**Screening crystals that contain zinc for a target maximum zone-centre phonon frequency without LO shift**

Sequential PBEsol calculations in the unnamed plane-wave code are used to identify, among 9 crystals that contain zinc, a crystal with a maximum zone-centre phonon frequency without LO shift of 276 cm⁻¹ within 10 cm⁻¹. Known values of mean atomic mass for all candidates are as follows.

```
candidate	structure	mean atomic mass (u)
Sc3ZnO	Pm-3m	43.2
ZnS	zinc blende	48.7
SrZnCdAs2	P3m1	83.1
Zn3CdS4	P3m1	54.6
MgZn3S4	P-43m	43.6
Ti2ZnSn	Pmmm	70.0
Hf2Zn	I4/mmm	140.8
Zn2CdO3	P3m1	48.5
Mg2Zn2CdS5	I-4m2	45.2
```

For crystals that contain zinc, a lower maximum zone-centre phonon frequency without LO shift is mostly found together with a higher mean atomic mass, according to earlier results. Candidates are chosen accordingly.

For Zn3CdS4, the first candidate, the calculated maximum zone-centre phonon frequency without LO shift is 341 cm⁻¹.

Since the result is too high, the next candidate has a higher mean atomic mass. Ti2ZnSn, with 70.0 u, gives 266 cm⁻¹.

The crystal therefore matches the target of 276 cm⁻¹ within tolerance, after two runs.